Sought here is a crystal among 12 crystals of two elements with a Debye temperature of 145.17 K, within 10.00 K. Values come from PBEsol in VASP, one candidate at a time. Listed below: the known mean atomic mass of all candidates.

| candidate | structure | mean atomic mass (u) |
|---|---|---|
| ScNi2 | cubic Laves | 54.11 |
| CuPt3 | Cu3Au type | 162.20 |
| CrW | CsCl type | 117.92 |
| Au2Pb | cubic Laves | 200.38 |
| SrCa | Pmma | 63.85 |
| LiC | I4_1/acd | 9.48 |
| TiMo3 | R-3m | 83.93 |
| Cu3Ir | Cu3Au type | 95.71 |
| CaPd | CsCl type | 73.25 |
| AlAs | zinc blende | 50.95 |
| Rb2Se | antifluorite | 83.30 |
| Si5Sn | P2_1/m | 43.19 |

Earlier results for crystals of two elements show that those with a higher mean atomic mass mostly have a lower Debye temperature. This guides the choice. For CrW, the first candidate, the Debye temperature is 429.82 K. With the value too high, Au2Pb is tried next for its higher mean atomic mass of 200.38 u. Result: 147.21 K. This crystal is the one sought, matching 145.17 K. The search ends after two runs.